## Band gap of Cd4Te3Se (P3m1) as a function of biaxial strain in the (0001) plane

This section determines the biaxial strain in the (0001) plane at which the band gap of Cd4Te3Se (P3m1) reaches 0.949 eV, within 0.006 eV. The question is answered by calculations with GLLB-SC in GPAW 26.7.0. The atomic positions and cell shapes were taken from earlier relaxations carried out with PBE. For this purpose, computations are limited to the values -2, -1, 0, +1 and +2 %.

At 0 %, the first run produces a value of 0.898 eV. The value falls short of the target, but one run gives no indication of the direction to take. A second run at +2 % gives 0.946 eV. The value falls within the accepted tolerance, which brings the search to an end after two runs.